We calculate the electron affinity of 15 sheets that contain selenium one by one with LDA in PySCF until one reaches 3.60 eV within 0.04 eV. Before these calculations, rev-vdW-DF2 relaxes all crystal structures. The table shows the band gap of every candidate, taken from earlier calculations.

```
candidate	form	band gap (eV)
PdPtSe2S2	2 layers	0.8
WSe2	parallel, Se over Se	1.5
GeSe	4 layers	0.8
PtSnSe2S2	2 layers	0.7
PtSn3Se8	2 layers	0.8
Ge2TeSe	single layer	0.6
GeSnSeS	2 layers	0.8
Ge2Sb2Se5	single layer	0.6
Ge2SeS	single layer	1.2
Sb4Te3Se3	2 layers	0.3
SnSe	single layer	0.9
Sn2SeS	single layer	1.1
PbSe	2 layers	1.0
MoSe2	turned 180°, Se over a hollow	1.2
Sn4TeSe2S	2 layers	0.4
```

Earlier results for sheets that contain selenium show that those with a larger band gap mostly have a smaller electron affinity, and this guides the choice.

We start with Ge2SeS, which gives 3.87 eV. Too high. We therefore turn to WSe2, whose band gap is larger at 1.5 eV, and obtain 3.63 eV. This crystal meets the criterion, and the search closes.